## Strain along [0001] under uniaxial stress required for a target volume per atom in Hf4TiC2N3 (R3m)

Search over strain along [0001] under uniaxial stress for Hf4TiC2N3 (R3m). Goal: volume per atom 11.63 Å³ ± 0.01 Å³. Each run uses PET-MAD-S 1.6 in UPET. Runs are available only at -1.5, -0.75, 0, +0.75 and +1.5 %.

The search begins at -1.5 %, with a result of 11.50 Å³. The result so far is too low, and stretching a crystal usually gives it more volume. This points to -0.75 %, which gives 11.55 Å³. By a linear estimate the target lies at about +0.45 %. The next run is at the nearest available setting, +0.75 %: 11.64 Å³. The result lies within tolerance. Total: three runs.